The mean nearest-neighbour distance of 16 crystals that contain hafnium is calculated one candidate at a time, with r2SCAN in VASP 6.6.1, until one reaches 2.325 Å within 0.030 Å. The following table gives the known mean atomic mass of each candidate.

```
candidate   structure  mean atomic mass (u)
HfTaNbN3         I4mm                  82.4
ZrHf2MoO8       P-42m                  56.0
HfTi5Ga4         P4/m                  69.7
Hf2TiMoC4        C2/m                  68.6
HfTa2Nb2C5        R3m                  78.6
HfTiO            P2/m                  80.8
NaHf2BiO6      P4/mmm                  68.5
Zr2HfCN2         P3m1                  66.8
HfCd3          I4/mmm                 128.9
HfTa3C4         Pm-3m                  96.2
HfInN2         P4/mmm                  80.3
MgHf             Cmcm                 101.4
HfV3N4         I4/mmm                  48.4
HfMoSiC           R3m                  78.6
ZrHf4C5          Immm                  86.5
Hf3Ge3N8         R-3m                  61.8
```

For crystals that contain hafnium, earlier results link a higher mean atomic mass to a larger mean nearest-neighbour distance in most cases. The choice follows this rule.

First candidate: Hf3Ge3N8. Its mean nearest-neighbour distance comes out as 1.974 Å. The value lies below the target, so ZrHf4C5 is chosen for its higher mean atomic mass, 86.5 u. It yields 2.318 Å. This is within the tolerance, and the search stops at this crystal after two runs.